# Locating a target maximum zone-centre phonon frequency without LO shift within crystals that contain silicon

From a set of 9 crystals that contain silicon, a crystal with a maximum zone-centre phonon frequency without LO shift of 743 cm⁻¹, within 20 cm⁻¹, is to be found by successive r2SCAN calculations with the unnamed code.

The mean nearest-neighbour distance of each candidate, as known from earlier calculations, is listed in the following table.

| candidate | mean nearest-neighbour distance (Å) |
|---|---|
| SiGe2C (Pmm2) | 2.07 |
| Si3CO8 (C2) | 1.52 |
| LaPd2Si3 (P6/mmm) | 2.67 |
| SrSi2 (I4_1/amd) | 2.61 |
| Ti2SiGe (C2/m) | 2.61 |
| Si7Ge (Pmm2) | 2.36 |
| SiGe4Sn3 (P3m1) | 2.54 |
| ZnCu2SiSe2S2 (C2) | 2.25 |
| SiSn2C (P2_1/m) | 2.07 |

Among crystals that contain silicon, a lower maximum zone-centre phonon frequency without LO shift has mostly been found together with a larger mean nearest-neighbour distance in earlier work. The selection is guided accordingly.

The search begins with LaPd2Si3, for which a maximum zone-centre phonon frequency without LO shift of 332 cm⁻¹ is calculated. The result lies below the target, and the next candidate is therefore SiGe2C, whose mean nearest-neighbour distance is smaller at 2.07 Å. A value of 752 cm⁻¹ is obtained. This crystal is therefore the one sought, and the search was ended after two runs.